Which of 10 crystals of four elements has a Young's modulus of 47.9 GPa, to within 9.0 GPa? The Young's modulus is obtained candidate by candidate from SevenNet-l3i5 calculations in SevenNet.

The table below lists the formation energy of each candidate, taken from earlier calculations.

\begin{tabular}{lr}
\hline
candidate & formation energy (eV/atom) \\
\hline
In4SbAs2P (R3m) & -0.18 \\
Na6ZnAlSn (Cm) & -0.05 \\
Si2GeSn3N8 (C2) & -0.18 \\
SiGeSn2O8 (Pm) & -1.78 \\
Ba2ZrPbO6 (P4/mmm) & -2.46 \\
ZrHfCN (P4/mmm) & -1.42 \\
YSc2GaN4 (R-3m) & -1.37 \\
Cu4BiAs3S4 (Pm) & -0.16 \\
Hf2V2Si3Ge (Pm) & -0.50 \\
Al5GaAs5P (P3m1) & -0.25 \\
\hline
\end{tabular}

Among crystals of four elements, a higher formation energy has in earlier results mostly gone together with a lower Young's modulus, and the selection follows this relation.

The initial calculation, for Hf2V2Si3Ge, yields 152.4 GPa. This is too high, so a crystal with a higher formation energy is taken next: Na6ZnAlSn, whose formation energy is -0.05 eV/atom. It gives 12.1 GPa. The last two results, taken on a straight line, point to a formation energy of about -0.16 eV/atom. The closest remaining crystal, Cu4BiAs3S4 with -0.16 eV/atom, gives 45.2 GPa. The result matches the target of 47.9 GPa within the tolerance, so this is the crystal that was looked for.